At which strain along [100] under uniaxial stress does the volume per atom of GaIn3O6 (Pm) reach 12.548 Å³, within 0.005 Å³? PBEsol calculations in VASP 6.6.1 answer this. The available settings are 0, +1, +2 and +3 %, and no others.

A first calculation at 0 % yields 12.481 Å³. The current result is too low. Because stretching a crystal usually gives it more volume, the step goes to +2 %. It gives 12.548 Å³. The result is close enough to 12.548 Å³, and the search ends here.